The question is which of 14 crystals that contain caesium has a minimum direct gap of 1.6 eV, within 0.2 eV. I calculated candidates one at a time using HSE06@PBE in GPAW. The crystal structures were relaxed with PBEsol before these calculations. Known mean atomic mass of the candidates:

| candidate | structure | mean atomic mass (u) |
|---|---|---|
| Cs2Tl2Br3Cl3 | Fmm2 | 102.1 |
| Cs2IBrO6 | Cm | 56.9 |
| Cs2Sn2Br3Cl3 | P4mm | 84.9 |
| CsInS2 | I-42d | 78.0 |
| CsBiF6 | R-3 | 57.0 |
| CsO | P-62m | 74.5 |
| CsNaPb2Br6 | P4/mmm | 105.0 |
| CsLu2AsC | P4mm | 114.0 |
| Cs2NaInCl6 | Fm-3m | 61.6 |
| Cs2PdI6 | I4/mmm | 126.0 |
| CsRbAu2O4 | Amm2 | 84.5 |
| Cs3BrCl2 | P-3m1 | 91.6 |
| Cs2BaSnI6 | P4/m | 128.3 |
| Cs2Ag4IBrCl4 | Pm | 87.2 |

For crystals that contain caesium, earlier results point to a pattern: a higher mean atomic mass usually comes with a smaller minimum direct gap. That is what I went by here.

First candidate: Cs2Ag4IBrCl4, with 3.4 eV. Above the target, so I went to a higher mean atomic mass. CsLu2AsC (114.0 u) gives 1.7 eV. This crystal is the match, and the search is finished after two runs.